Matching a desired band gap within a set of crystals that contain arsenic

This search goes through 15 crystals that contain arsenic to find one with a band gap of 1.1 eV within 0.1 eV. The calculations use PBE in ABINIT, one crystal at a time.

For all candidates, the mean atomic mass is known in advance. The values are as follows.

| candidate | structure | mean atomic mass (u) |
|---|---|---|
| In5AsP4 | I-4m2 | 77.29 |
| AlInAs2 | R3m | 72.91 |
| Al7InAs3P5 | Cm | 42.71 |
| AlGa2AsP2 | Imm2 | 50.55 |
| Ga3AsP2 | C222 | 57.67 |
| Na2Ca2SbAs | P4mm | 53.80 |
| Ca3SbAs | Pmm2 | 63.38 |
| Mg3As2 | P-3m1 | 44.55 |
| Al2SbAs | R3m | 62.66 |
| Al4In4Bi7As | Imm2 | 131.56 |
| Al4AsP3 | P-4m2 | 34.47 |
| InAs | rock salt | 94.87 |
| LiAsF6 | R-3 | 24.48 |
| AlGa3As2N2 | P3m1 | 51.75 |
| In2SbAs | P-4m2 | 106.58 |

In earlier results for crystals that contain arsenic, crystals with a higher mean atomic mass were mostly found to have a smaller band gap. This is taken into account when selecting the next candidate.

For In5AsP4, the first crystal calculated, the result is 0.2 eV. Since the value is too low, the next candidate is Ga3AsP2, with a lower mean atomic mass of 57.67 u. Its result is 1.1 eV. The search is complete after two runs, with this crystal as the result.